Nitrogen-doped crystals that contain oxygen with a target gap between filled and empty levels: a computational search

A crystal with a gap between filled and empty levels of 2.174 eV within 0.090 eV is sought among 9 nitrogen-doped crystals that contain oxygen. The calculations, performed one candidate at a time, employ r2SCAN in VASP. Earlier calculations provide the change in volume per atom for every candidate, as summarised in the following table.

| candidate | crystal structure | defect | change in volume (%) |
|---|---|---|---|
| ZnCdO2 | P3m1 | N-doped, cell of 32 atoms | -0.1 |
| LiCrO2 | R-3m | N-doped, cell of 28 atoms | 0.0 |
| InCu7O4 | C2/m | N-doped, cell of 24 atoms | -1.9 |
| ScAl2GaO6 | Imm2 | N-doped, cell of 40 atoms | 0.9 |
| Cs2Al2As2O7 | Imm2 | N-doped, cell of 26 atoms | 1.4 |
| KLaTi2O6 | P4/mmm | N-doped, cell of 40 atoms | 0.6 |
| Al2SiO5 | Pnma | N-doped, cell of 32 atoms | 1.1 |
| Nb4Ag2O11 | R3c | N-doped, cell of 34 atoms | 0.8 |
| ScZnGaO4 | R3m | N-doped, cell of 28 atoms | 0.6 |

Within nitrogen-doped crystals that contain oxygen, a larger change in volume per atom has mostly been found together with a larger gap between filled and empty levels in previous results, and this observation informs which candidate is examined next.

Calculation of the gap between filled and empty levels of N-doped LiCrO2, the first candidate, gives 0.764 eV. The value lies below the target. The next candidate, N-doped Al2SiO5, has a larger change in volume per atom of 1.1 % and gives 2.128 eV. Its result meets the target of 2.174 eV, so this is the crystal that was looked for.